**Matching a target elastic constant C13 within a set of crystals of space group P4/mmm**

Here we search among 13 crystals of space group P4/mmm for a crystal with an elastic constant C13 of 125.57 GPa, give or take 9.00 GPa. Each candidate is calculated separately with PBEsol in VASP.

Before we start, it helps to look at what earlier calculations tell us. The following table gives the formation energy for each candidate.

```json
[
  {"candidate": "Hf2CN", "formation energy (eV/atom)": -1.5682},
  {"candidate": "CsRbI2", "formation energy (eV/atom)": -1.6568},
  {"candidate": "Tl3I2Br", "formation energy (eV/atom)": -0.7742},
  {"candidate": "CuIr", "formation energy (eV/atom)": 0.2804},
  {"candidate": "Ta3NbC4", "formation energy (eV/atom)": -0.6660},
  {"candidate": "TaCoRu2", "formation energy (eV/atom)": -0.1987},
  {"candidate": "Y2GaAg", "formation energy (eV/atom)": -0.5014},
  {"candidate": "NiIr", "formation energy (eV/atom)": 0.0474},
  {"candidate": "Y3Zn2Ag", "formation energy (eV/atom)": -0.3584},
  {"candidate": "ZrZn2Ga", "formation energy (eV/atom)": -0.4596},
  {"candidate": "Rb2MgZnF6", "formation energy (eV/atom)": -2.9211},
  {"candidate": "ZrZn2Al", "formation energy (eV/atom)": -0.4181},
  {"candidate": "ZrZn2In", "formation energy (eV/atom)": -0.3341}
]
```

Earlier work on crystals of space group P4/mmm shows a trend that helps here, since a higher formation energy tends to come with a higher elastic constant C13. Following this trend, we can pick the next candidate more sensibly. To get started, we calculate Tl3I2Br and obtain 15.55 GPa. The result is too low. Following our rule, we turn to CuIr, which has a higher formation energy of 0.2804 eV/atom, and obtain 228.27 GPa. From a linear estimate based on the last two results, the target lies at a formation energy of about −0.2288 eV/atom. Among those left, TaCoRu2 is nearest (−0.1987 eV/atom) and gives 243.19 GPa. The result for TaCoRu2 has moved away from the target, against our rule of thumb, which shows that the formation energy is not all that matters. We continue the search from here. Since the result is too high, the next candidate should have a lower formation energy. Ta3NbC4, at −0.6660 eV/atom, gives 124.32 GPa. That is close enough to 125.57 GPa, which makes this crystal the one we wanted. We needed four runs to find it.